## A screen of crystals that contain zinc for a chosen effective electron mass

We search 17 crystals that contain zinc for one with an effective electron mass of 0.13 mₑ to within 0.02 mₑ, running PBE calculations in SIESTA 5.4.2 one candidate at a time. Structural relaxation was done in a separate step with PBEsol, ahead of these calculations.

Here is the minimum direct gap of each candidate, as found in earlier calculations.

```
candidate,minimum direct gap (eV)
LaScZnO4 (I4mm),1.69
Cs3ZnCl5 (I4/mcm),4.66
ScZnAlO4 (R3m),3.44
Mg2Zn2CdS5 (R3m),2.01
MgZn4O5 (I-4),1.38
Zn5CdTe5S (P3m1),0.48
ScZn2Al3O8 (R-3m),3.77
MgZnHF3 (Cmcm),5.60
Mg2ZnCd4Se7 (R3m),1.13
ZnBeCd4Te4Se2 (P3m1),0.52
Mg2Zn3SeS4 (R3m),2.06
InGaZnO4 (R3m),1.35
MgZn5O6 (R3),1.36
ZnSnO3 (C2/m),1.82
NbZn2BiN4 (Pm),1.12
ZnBe3Se2S2 (R3m),3.11
Mg4ZnO5 (C2/m),3.96
```

In earlier results for crystals that contain zinc, minimum direct gap and effective electron mass mostly rise together: a larger minimum direct gap tends to mean a larger effective electron mass.

First up is InGaZnO4. Its effective electron mass is 0.20 mₑ. With the result above the target, the next choice is NbZn2BiN4, which has a smaller minimum direct gap of 1.12 eV. Its result is 0.63 mₑ. The rule of thumb does not hold for NbZn2BiN4, whose result moved away from the target. Other factors besides the minimum direct gap matter, so we carry on. Since the result is above the target, we pick a crystal with a smaller minimum direct gap, namely Zn5CdTe5S (0.48 eV). It gives 0.12 mₑ. This is close enough, so the search ends with this crystal after three runs.